Finding a crystal with a given effective electron mass among crystals that contain lead

Among 9 crystals that contain lead, one with an effective electron mass of 0.13 mₑ, within 0.02 mₑ, was to be found. Candidates were calculated one at a time with r2SCAN+rVV10 in VASP. Before these calculations, the structures were relaxed with PBEsol. For each candidate the band gap was known beforehand from earlier calculations, as shown in the following table.

| candidate | structure | band gap (eV) |
|---|---|---|
| CaPbF4 | R-3m | 4.919 |
| HfSnPb2O6 | P4/mmm | 2.921 |
| SnPb2TeS2 | C2/c | 0.311 |
| Ti2SnPb3O9 | P4mm | 1.999 |
| Pb7Bi4Se13 | C2/m | 0.704 |
| Cd5PbSe4S2 | Cm | 1.079 |
| Hf2SnPb3O9 | P4mm | 2.795 |
| BaSn3Pb2O9 | P4/mmm | 2.044 |
| ScTaPb2O6 | Pmm2 | 2.916 |

Earlier results for crystals that contain lead show that those with a larger band gap mostly have a larger effective electron mass, and this was used to guide the choice of candidates.

First, BaSn3Pb2O9 was calculated, with a result of 0.25 mₑ. Too high a result was obtained, and the next candidate, Cd5PbSe4S2, was picked for its smaller band gap of 1.079 eV. Its result is 0.23 mₑ. To bring the result down, SnPb2TeS2 was taken next, as its band gap of 0.311 eV is smaller. It gave 0.12 mₑ. The target of 0.13 mₑ is met within the tolerance, so this crystal is the one that was sought.